# Finding the biaxial strain in the (0001) plane at which SiPbP2 (P3m1) reaches a target in-plane stress

We search for the biaxial strain in the (0001) plane at which the in-plane stress of SiPbP2 (P3m1) equals -1.2 GPa within 0.1 GPa, using SevenNet-l3i5+D3(BJ) in SevenNet. Runs can only be done at -1.6, -0.8, +0.8 and +1.6 %. Nothing in between is available.

Starting at -0.8 %, the calculation returns -0.6 GPa. So far the result is too high. It is known that more stretching needs more tensile stress. This points to -1.6 % as the next setting, and it gives -1.1 GPa. The target of -1.2 GPa is met within the tolerance, and the search finishes after two runs.